The target is a volume per atom of 16.70 Å³, within 0.60 Å³, among 14 crystals of space group Pa-3. Each candidate is calculated in turn with SevenNet-l3i5, using SevenNet 0.13.0.

The mean atomic mass of each candidate is already known:

```
candidate  mean atomic mass (u)
MgN2O6                     16.5
PtSb2                     146.2
PtBi2                     204.3
AlHO2                      15.0
PtP2                       85.7
PdSb2                     116.6
RuS2                       55.1
GeN2                       33.5
ZnO2                       32.5
SnS2O6                     31.0
PdSe2                      88.1
ZnN2O6                     21.0
PtAs2                     115.0
MgF2                       20.8
```

Within crystals of space group Pa-3, earlier results link a higher mean atomic mass to a larger volume per atom in most cases, which guides the choice of candidates. Starting with RuS2 gives 15.06 Å³. Since the result falls short of the target, PtP2 follows, its mean atomic mass being higher at 85.7 u. The result is 15.88 Å³. On a straight line through the previous two results, the target falls at a mean atomic mass of about 116.3 u. Next is PdSb2 (116.6 u), giving 23.62 Å³. The last two points, taken on a straight line, suggest a mean atomic mass of about 89.0 u. The best remaining match is PdSe2, with 88.1 u, and its result is 20.52 Å³. After four runs, the search ends without a match. The guiding rule and the values obtained place the mean atomic mass of the wanted crystal between 85.7 u and 88.1 u, yet no candidate left untried has a value in this interval. Closest was PtP2, with 15.88 Å³.